We search 15 films with (11-20) faces for a surface energy of 3.7 J/m², with a tolerance of 0.1 J/m², calculating one candidate at a time with LDA in VASP 6.6.1. Earlier calculations give the mean nearest-neighbour distance of each candidate, as listed in the table below.

```
candidate	crystal structure	film	mean nearest-neighbour distance (Å)
NbAlN2(11-20)	R-3m	4.3 Å	2.028
ScInCu2O4(11-20)	P-3m1	4.8 Å	1.855
BiSb(11-20)	R3m	6.6 Å	2.846
CdPbTeSe(11-20)	R3m	4.2 Å	2.679
MoP(11-20)	WC type	8.0 Å	2.391
SiPbC2(11-20)	P3m1	3.4 Å	1.860
HgCdTe2(11-20)	P3m1	6.8 Å	2.741
ZrTiN2(11-20)	R-3m	6.2 Å	2.026
In2CuIrSn2(11-20)	R-3m	6.7 Å	2.663
MgB2(11-20)	P6/mmm	6.1 Å	1.880
In3As2N(11-20)	P3m1	6.0 Å	2.353
MgTiB4(11-20)	P6/mmm	4.5 Å	1.892
BeSnAs2(11-20)	R3m	7.9 Å	2.311
Al4CuRu(11-20)	R-3m	4.0 Å	2.410
MgSnSeS(11-20)	R3m	5.9 Å	2.541
```

Among films with (11-20) faces, a larger mean nearest-neighbour distance has mostly gone with a lower surface energy in earlier results. This helps us decide which candidate to try.

The search begins with BiSb(11-20), for which the result is 0.6 J/m². Since the value is too low, we try MgTiB4(11-20), whose mean nearest-neighbour distance is smaller at 1.892 Å. The result is 3.7 J/m². That is within the tolerance, so the search ends here after two runs.